### Picking one of the films with (100) faces by its work function

The target is a work function of 3.98 eV, with a tolerance of 0.04 eV. There are 10 films with (100) faces to choose from. We calculate them one at a time, with PBEsol in GPAW.

Before we start, let us look at what is known. Earlier calculations provide the mean nearest-neighbour distance of each candidate. The table lists them.

```
candidate       crystal structure    film  mean nearest-neighbour distance (Å)
AlCuAg(100)                  I4mm   6.3 Å                                2.541
SrAl4(100)                 I4/mmm  13.2 Å                                2.783
Ga2BSb2As(100)               Imm2   5.9 Å                                2.280
Hf4ZnAu(100)                 C2/m  17.0 Å                                2.874
NbNi3(100)                   Pmmn   6.3 Å                                2.481
NbAsP(100)                   C2/m  15.8 Å                                2.458
Na3In(100)                 I4/mmm   9.7 Å                                3.244
TiVNiGe(100)               Pmn2_1   4.2 Å                                2.380
Mo2AsP(100)                Pmn2_1   4.9 Å                                2.418
Pt2SiGe(100)               Pmn2_1   7.2 Å                                2.408
```

We can use earlier results for films with (100) faces. In these, a larger mean nearest-neighbour distance usually comes with a smaller work function. So the mean nearest-neighbour distance helps us choose.

1. The search starts at TiVNiGe(100). There the work function is 4.64 eV.
2. The value lies above the target. The next candidate should have a larger mean nearest-neighbour distance. SrAl4(100) has 2.783 Å, and it gives 3.69 eV.
3. The target is higher than this. We move to a crystal with a smaller mean nearest-neighbour distance. That is AlCuAg(100), at 2.541 Å. The result is 4.09 eV.

This search ends without finding the wanted crystal. The results so far narrow the mean nearest-neighbour distance down to a range. The search rule narrows it in the same way. That range runs from 2.541 Å to 2.783 Å. No untried candidate has a mean nearest-neighbour distance inside it. The closest we came was AlCuAg(100), at 4.09 eV.